# CaGa4O7 (C2/c): adjusting share of Ga replaced by Al to reach a chosen formation energy

We look for the share of Ga replaced by Al that gives CaGa4O7 (C2/c) a formation energy of −2.889 eV/atom, to within 0.050 eV/atom, using PBE in CP2K 2026.2. We can run the calculations only at 0, 25, 50, 87.5 and 100 %.

At 25 % the calculation returns −2.276 eV/atom.

That is too high, and one run does not show which way to go. A second run at 87.5 % gives −2.886 eV/atom. The value is close enough to −2.889 eV/atom, so the search closes after two runs.